This search covers 10 crystals that contain tungsten and targets a volume per atom of 17.965 Å³ within 0.200 Å³. The volume per atom is calculated for each candidate in turn, with PET-MAD-S 1.6+D3(BJ) in UPET.

The table below gives the known mean atomic mass of every candidate.

```
candidate  structure  mean atomic mass (u)
WMoSe2S2       P-6m2                    84
WMoSe3S           Pm                    91
W2TeSe3       P2_1/m                   122
W2SeS3          P2/m                    90
WMoTe2S2          Cm                   100
Ca3WO6           R-3                    40
WTeSe           C2/m                   130
W3MoS8          Imm2                    75
W2SeS3            Pm                    90
WSeS            Imm2                    98
```

Since earlier results for crystals that contain tungsten mostly pair a higher mean atomic mass with a larger volume per atom, we choose candidates accordingly. Starting with WMoSe3S, we obtain a volume per atom of 20.121 Å³. To bring the value down, the search moves to a lower mean atomic mass and takes WMoSe2S2 (84 u), which gives 19.155 Å³. Drawing a straight line through the latest two results gives a mean atomic mass of about 75 u. We calculate W3MoS8 (75 u) and obtain 17.898 Å³. This crystal is the one we were looking for, and the search ends here after three runs.